Which of 13 crystals that contain oxygen has a refractive index of 2.580, within 0.030? We calculate the refractive index with PBE in Quantum ESPRESSO 7.5, one candidate at a time. The structures come from an earlier relaxation with PBEsol. Earlier calculations give the minimum direct gap of each candidate:

```
candidate,structure,minimum direct gap (eV)
CdAs2O6,P-31m,2.55
Ba2ZrHfO6,Fm-3m,3.46
TiO2,I4_1/amd,2.48
LaAlO3,R-3c,4.07
AlAgO2,P6_3/mmc,2.71
ZnBe3O4,I-42m,4.49
SrTiO3,P4mm,2.34
LaAlO3,I4/mcm,3.69
RbNbO3,Amm2,3.02
TiO2,rutile,1.89
AlAsO4,I-4,4.51
ZrO2,I4_1/amd,4.21
LiTaO3,R3c,3.85
```

Earlier results on crystals that contain oxygen point to a trend: where the minimum direct gap is larger, the refractive index is mostly lower. This trend guides the choice.

1. Our first choice, LiTaO3, yields 2.237.
2. We need a higher value, so we choose RbNbO3, with a smaller minimum direct gap of 3.02 eV. Its result is 2.302.
3. The result falls short, so we pick TiO2 (I4_1/amd), whose minimum direct gap is smaller at 2.48 eV. We obtain 2.567.

That value matches the target, 2.580, and the search ends after three runs.